I wanted to find the biaxial strain in the (100) plane at which Co2NiPt (Amm2) has a mean nearest-neighbour distance of 2.487 Å (tolerance 0.005 Å), so I ran LAMMPS 22 Jul 2025 with EAM at several settings. Of all the settings, only -4.5, -3, -1.5 and 0 % are open to me for runs.

Starting at 0 %, I got a value of 2.516 Å. The value so far was too high. Since stretching a crystal usually moves its atoms apart, I knew which side to go to, and the next run at -3 % gave 2.451 Å. Following a straight line through the last two results, I expected the target near -1.3 %. So I tried -1.5 %, the nearest setting, and got 2.485 Å. This is close enough to 2.487 Å, and the search ended with that run.